Finding the thickness of a film with (001) faces that gives CaF2 (Pnma) its wanted surface energy

We ask at which thickness of a film with (001) faces the surface energy of CaF2 (Pnma) reaches 0.528 J/m², within 0.001 J/m², and answer this with calculations using PBEsol in GPAW. Only the settings 3.5, 7, 10.4 and 13.9 Å enter the calculations, so the answer must come from among them.

We begin at 7 Å and obtain 0.484 J/m². The value lies below the target. One run alone does not reveal the direction, so we try 13.9 Å next and obtain 0.530 J/m². Between 7 Å and 13.9 Å the result crosses the target, so we run 10.4 Å next. It yields 0.527 J/m². With this result inside the tolerance, the search concludes.